To establish the pressure at which the lattice parameter c of GeSn4Te4Se (R3m) equaled 53.25 Å to within 0.20 Å, a series of PET-OMat-S calculations was run in UPET 0.3.1. Only the settings 0, 1.5, 3 and 4.5 GPa were available for the calculations.

The first run, at 1.5 GPa, gave 54.54 Å. It is known that pressure usually shortens the lattice parameters. As the current value was too high, 4.5 GPa was tried next and yielded 53.13 Å. This value fell within the tolerance, so the search was concluded after two runs.